Question: which of 12 crystals that contain phosphorus reaches a transverse speed of sound of 2.99 km/s, within 0.09 km/s? I answer it one calculation at a time, with HSE06 in the unnamed plane-wave code. From previous calculations, the candidates have the following volumes per atom:

| candidate | structure | volume per atom (Å³) |
|---|---|---|
| Zn3Si2GeP6 | C2 | 19.374 |
| MoP2 | C2/m | 14.279 |
| Ga4Cu2P2SeS3 | C2 | 19.959 |
| Sr2NiCuP2 | P-6m2 | 20.334 |
| Mo3As2P | P-62c | 15.201 |
| ZnSiP2 | P-4m2 | 19.036 |
| Ga4Cu2P2Se3S | C2 | 21.000 |
| MoP2 | Cmc2_1 | 14.394 |
| Na3P | ReO3 type | 41.089 |
| CrMoP2 | P-3m1 | 13.004 |
| ZnGeP2 | P-4m2 | 20.073 |
| Zn3SiGe2P6 | C2 | 19.720 |

Among crystals that contain phosphorus, a larger volume per atom has mostly gone with a lower transverse speed of sound in earlier results. This guides my choice.

1. First candidate: MoP2 (Cmc2_1). Result: 4.94 km/s.
2. Too high. Moving to a larger volume per atom, the next choice is Na3P (41.089 Å³), which yields 2.63 km/s.
3. Too low a result was obtained, and the next candidate, Ga4Cu2P2Se3S, was picked for its smaller volume per atom of 21.000 Å³. Its result is 2.81 km/s.
4. Below target. The next choice is Zn3Si2GeP6, with a smaller volume per atom of 19.374 Å³, giving 3.92 km/s.
5. The result is above the target, so the next pick has a larger volume per atom. That is Sr2NiCuP2, with 20.334 Å³, and it gives 2.95 km/s.

This crystal fits, which ends the search.